Screening crystals of space group R3m for a target band gap

The search looked for a band gap of 2.8 eV, within 0.1 eV, among 10 crystals of space group R3m. Each candidate was calculated in turn in the unnamed code at the HSE06+D3(BJ)-ATM level. All crystals were taken in structures that had already been relaxed with PBE. Below, the already known mean atomic mass is listed for every candidate.

| candidate | mean atomic mass (u) |
|---|---|
| CdHgTeS | 118.2 |
| GaInO3 | 46.5 |
| GaInSb2 | 107.0 |
| ZnCdTeSe | 96.1 |
| Al3In2Sb5 | 91.9 |
| AlGaIn5N7 | 54.9 |
| Si2SnC | 46.7 |
| AlInO3 | 38.0 |
| MgZn2Cd2S5 | 54.0 |
| InGaZnO4 | 44.8 |

For crystals of space group R3m, earlier results indicated that the band gap was mostly smaller where the mean atomic mass was higher. This rule guided the search.

The search began with ZnCdTeSe, which gave 1.5 eV. Since the value fell short of the target, the next candidate was AlGaIn5N7, with a lower mean atomic mass of 54.9 u. Its result was 0.9 eV. The result for AlGaIn5N7 moved away from the target, against the rule of thumb, so the mean atomic mass was not all that counted. To raise the value, InGaZnO4 was calculated next, its mean atomic mass being 44.8 u and thus lower. The result was 2.8 eV. The crystal therefore met the requirement, and the search stopped here.